**Search for the biaxial strain in the (0001) plane that gives GaIn2P3 (P3m1) the wanted mean nearest-neighbour distance**

Calculations with GFN1-xTB (tblite 0.8.0) were used to establish which biaxial strain in the (0001) plane brings the mean nearest-neighbour distance of GaIn2P3 (P3m1) to 2.5032 Å, with a tolerance of 0.0006 Å. Runs are restricted to 0, +0.5, +1 and +1.5 %.

A value of 2.5014 Å is obtained in the first run, at +1 %. The value obtained so far is too low. Since stretching a crystal usually moves its atoms apart, the next run uses +1.5 %, which gives 2.5043 Å. Between the adjacent settings +1 % and +1.5 % the results enclose 2.5032 Å without either lying within the tolerance. A linear estimate between them gives about +1.31 %. The closest of the computed results is 2.5043 Å, obtained for +1.5 %.